We look for the pressure that brings the band gap of Cs2TiBr3Cl3 (R3m) to 2.70 eV, with a tolerance of 0.02 eV. The calculations use HSE06 as implemented in VASP 6.6.1. All calculations start from structures that had already been relaxed with PBEsol. Runs are only possible at the following settings: 0, 1.5, 3 and 4.5 GPa.

We start at 0 GPa, which gives 2.85 eV.

With the first run already at an end of the range and its value too high, there was just one direction left to go. Moving that way to 1.5 GPa gave 2.71 eV. With the result inside the tolerance around the target of 2.70 eV, the search is complete.